The aim was to find which of 12 crystals of four elements had a band gap of 2.64 eV, within 0.20 eV. The band gap was calculated for one candidate at a time with PBE in GPAW. Before these calculations, the structures had been relaxed with PBEsol.

Each candidate's mean atomic mass, known beforehand, is given in the table below.

```
candidate,structure,mean atomic mass (u)
Al3Ga2InSb6,Cm,88.8
LaLuAl2O6,R32,46.4
La2Ru6SiGe3,P-6m2,94.2
Mg2Zn3CdO6,P3m1,37.8
ZrAl2PbO6,R32,44.8
KLiTa2O6,R32,50.4
ScAlGa2S6,R3,40.4
Li2TaNbO6,C2,38.4
HfSnSe2S2,Cm,86.5
RbHSO4,P2_1/c,26.1
AlGaIn2Se6,R3,80.0
YAg2Te2F,Cmmm,96.5
```

For crystals of four elements, a higher mean atomic mass had mostly gone with a smaller band gap in earlier results, and this was used to decide which candidate to try.

The calculation for YAg2Te2F, taken first, gave 0.00 eV. The value was below the target. A lower mean atomic mass was needed, and KLiTa2O6, at 50.4 u, gave 2.59 eV. This one fell within the tolerance and was taken as the result of the search for 2.64 eV.